The task is to find, among 11 crystals that contain chlorine, a crystal whose Fermi velocity is 2.436 ×10⁵ m/s to within 0.200 ×10⁵ m/s. The Fermi velocity is computed with PBE in VASP, one crystal after another.

The mean nearest-neighbour distance of every candidate is already known from previous calculations. The values are collected here:

```
candidate  structure  mean nearest-neighbour distance (Å)
Cd2PCl          R-3m                                2.769
MgCuPCl       P4/mmm                                2.445
Cd2AsCl         R-3m                                2.842
Mn2NCl          R-3m                                2.208
Cd2SbCl         R-3m                                2.985
NaHgCl2       P4/mmm                                2.846
Hg2SbCl          R3m                                2.818
Ag2Cl      CdI2 type                                2.794
Cd2BiCl         R-3m                                3.057
CdHgSbCl        P3m1                                2.740
MnCdAsCl         R3m                                2.539
```

Previous results for crystals that contain chlorine indicate that the Fermi velocity is mostly higher when the mean nearest-neighbour distance is larger. That helps us choose among the candidates.

1. The first calculation, for MgCuPCl, gives 3.718 ×10⁵ m/s.
2. The value exceeds the target. Next is Mn2NCl, with a smaller mean nearest-neighbour distance, namely 2.208 Å. The calculation gives 2.493 ×10⁵ m/s.

This crystal matches the target of 2.436 ×10⁵ m/s, and the search ends after two runs.